### Screening crystals that contain lithium for a target minimum direct gap

Calculations with AM05 in ABINIT are made one candidate at a time to find which of 8 crystals that contain lithium has a minimum direct gap of 3.715 eV, within 0.100 eV. The geometries used here had been relaxed with PBEsol.

The mean atomic mass of each candidate is already known and is listed below.

| candidate | structure | mean atomic mass (u) |
|---|---|---|
| Li6AsClO5 | F-43m | 18 |
| LiNbO3 | C2/m | 30 |
| LiBeAs | P4/nmm | 30 |
| Li2S | antifluorite | 15 |
| LiBeSb | P4/nmm | 46 |
| LiBeP | P4/nmm | 16 |
| LiAlO2 | R-3m | 16 |
| LiNbO2 | P6_3/mmc | 33 |

In earlier results for crystals that contain lithium, the minimum direct gap is mostly smaller when the mean atomic mass is higher. This relation is used to select the next candidate. The search starts with Li2S, which gives 4.345 eV. Since the value exceeds the target, a crystal with a higher mean atomic mass is chosen next. This is Li6AsClO5, at 18 u, which gives 3.836 eV. With the result too high, the search turns to a higher mean atomic mass. LiNbO3, with 30 u, gives 3.771 eV. This lies inside the tolerance, which identifies this crystal as the one sought.